Finding the strain along [111] under uniaxial stress that gives NaF (rock salt) a chosen minimum direct gap

To find where the minimum direct gap of NaF (rock salt) equals 8.40 eV within 0.01 eV, we vary the strain along [111] under uniaxial stress and calculate each setting with HSE06@PBE in GPAW 26.7.0. All crystal structures are relaxed beforehand with PBEsol. We compute this quantity only at -1, 0, +1 and +2 %.

At 0 %, the calculation yields 8.44 eV. This is too high, and a single run does not show which way to go, so we add a second run at -1 %, which gives 8.45 eV. Going to the other side, to +1 %, gives 8.40 eV, as the previous step moved the wrong way. The result meets the tolerance, and no further runs are needed.